At what biaxial strain in the (010) plane does the volume per atom of Ni2Pt2Si3Ge (Pm) reach 13.69 Å³, to within 0.01 Å³? We answer this with calculations using PBEsol in VASP. Only the settings -2.4, -1.6, -0.8 and 0 % are open to calculation, so the search proceeds over this list alone.

At 0 %, the starting point, the result is 13.77 Å³. At this stage the value is too high. It is known that stretching a crystal usually gives it more volume, and so the setting −0.8 % should bring the value closer to the target. The run gives 13.68 Å³. This falls within the tolerance, and with it the search ends after two runs in all.